### MgZnO2 (R-3m): finding the strain along [11-20] under uniaxial stress that gives the wanted static permittivity

This report tracks a search: we vary the strain along [11-20] under uniaxial stress for MgZnO2 (R-3m) until its static permittivity reaches 18.52 within 0.10, calculating with PBEsol in VASP. We restrict the search to -1.5, 0, +1.5 and +3 %, since the setup allows runs at these settings only.

We start at 0 % and get 16.31. Too low so far. To learn which way to go, we add a run at +1.5 %, which gives 17.09. A linear estimate from the last two runs puts the target near +4.2 %. We run the nearest available setting, +3 %, and get 18.55. The value is close enough to 18.52, so no further runs follow.